# Searching among crystals of space group I-4 that contain tellurium for a prescribed minimum direct gap

Which of 11 crystals of space group I-4 that contain tellurium attains a minimum direct gap of 1.35 eV, within a tolerance of 0.05 eV? Candidates are calculated in turn, at the PBE level in GPAW. For each candidate the formation energy has been computed before, and the results are set out here.

| candidate | formation energy (eV/atom) |
|---|---|
| MgHfCu2Te4 | −0.4202 |
| Li2AlGaTe4 | −0.6770 |
| LiIn2AgTe4 | −0.4655 |
| MgTiCu2Te4 | −0.4040 |
| AlGaCdTe4 | −0.4270 |
| Li2CdSiTe4 | −0.5308 |
| AlInAg2Te4 | −0.3277 |
| AlInCdTe4 | −0.4287 |
| Zn4TeSe2S | −0.6541 |
| ScAlCdTe4 | −0.6212 |
| AlGaAg2Te4 | −0.3283 |

Earlier results for crystals of space group I-4 that contain tellurium show that those with a higher formation energy mostly have a smaller minimum direct gap, and this guides the choice of candidate.

First in line is ScAlCdTe4, with a calculated minimum direct gap of 1.52 eV. To lower the result, a candidate with a higher formation energy is needed, and Li2CdSiTe4 (−0.5308 eV/atom) is calculated next, giving 1.73 eV. Contrary to the rule of thumb, Li2CdSiTe4 has moved away from the target, and so the formation energy cannot be the only factor. We carry on with the remaining candidates. The next candidate, AlGaCdTe4, has a higher formation energy, namely −0.4270 eV/atom, since the last result was too high. Its value is 1.47 eV. The two most recent results, taken as lying on a straight line, indicate a formation energy of approximately −0.3791 eV/atom. MgTiCu2Te4, with −0.4040 eV/atom, is closest to this and yields 0.90 eV. A linear estimate places the target at a formation energy of about −0.4222 eV/atom, and the remaining candidate nearest to it is MgHfCu2Te4, whose formation energy is −0.4202 eV/atom. Its result is 1.32 eV. This is the crystal that was looked for, and no further candidates need be examined.